**Worked example: the biaxial strain in the (100) plane at which Al3Ga4As7 (Cm) reaches a given volume per atom**

Here the biaxial strain in the (100) plane is varied until the volume per atom of Al3Ga4As7 (Cm) lies within 0.070 Å³ of 22.434 Å³. Every run uses GFN1-xTB and the program tblite. Only the settings -2.4, -1.2, 0, +1.2 and +2.4 % can be computed. Intermediate values are not available.

We begin at -1.2 % and obtain 22.628 Å³. As the current value is too high and stretching a crystal usually gives it more volume, the search moves to -2.4 %. This gives 22.289 Å³. Between -2.4 % and -1.2 % there are no further settings, and although their results straddle 22.434 Å³, neither is close enough. We report -2.4 % as the closest, at 22.289 Å³. Drawing a straight line between the two results, the target would be met at about -1.9 %.